### Finding the biaxial strain in the (001) plane that gives PdIrSi2 (Pmn2_1) a chosen volume per atom

Which biaxial strain in the (001) plane gives PdIrSi2 (Pmn2_1) a volume per atom of 14.35 Å³, within 0.05 Å³? We find out by calculation with PBE in VASP. Runs are available only at -3, -1.5, 0, +1.5 and +3 %.

At 0 %, the first run yields 14.74 Å³. So far the value is too high. We know that stretching a crystal usually gives it more volume. The search therefore moves to -1.5 %. The result is 14.49 Å³.

A linear estimate from the last two runs points to about -2.3 %. The closest setting we can use is -3 %. The result there is 14.25 Å³. The target of 14.35 Å³ is bracketed by -3 % and -1.5 %. There is no setting between these two. Neither result is within the tolerance. We report -3 % as closest, with 14.25 Å³. A straight line between the two results hits the target at roughly -2.4 %.

Here is the full list of runs, in the order in which they were made.

```
strain (%)  volume per atom (Å³)
0                          14.74
-1.5                       14.49
-3                         14.25
```